Which of the 13 crystals that contain tungsten has a formation energy within 0.040 eV/atom of -2.284 eV/atom? I calculated the candidates in turn with r2SCAN, using the unnamed code.

The table below gives the mean nearest-neighbour distance of the candidates, taken from earlier calculations.

| candidate | mean nearest-neighbour distance (Å) |
|---|---|
| NbW2 (CdI2 type) | 2.771 |
| Pd2W (I4/mmm) | 2.712 |
| TiNbAlW (P4mm) | 2.756 |
| TaWS8 (P422) | 2.274 |
| TaNb2W (F-43m) | 2.825 |
| WN (P6_3/mmc) | 2.164 |
| ZrTi2WC4 (I-4m2) | 2.190 |
| W2MoSi4Ge2 (Fmm2) | 2.599 |
| TiWN (I4_1md) | 2.092 |
| ZrW3O8 (P2/m) | 1.976 |
| W4SiGe7 (Imm2) | 2.646 |
| W3P (I-42m) | 2.462 |
| W2MoSi6 (C2/m) | 2.586 |

The choice of the next candidate is guided by earlier results for crystals that contain tungsten, in which a larger mean nearest-neighbour distance mostly coincided with a higher formation energy.

Starting with Pd2W, the result is 0.122 eV/atom.

Since the result is above the target, I chose a crystal with a smaller mean nearest-neighbour distance, namely TiWN (2.092 Å), which gave -0.839 eV/atom.

That is too high, so the next candidate should have a smaller mean nearest-neighbour distance: ZrW3O8, at 1.976 Å. It gave -2.295 eV/atom.

The result agrees with -2.284 eV/atom, which identifies this crystal as the one sought.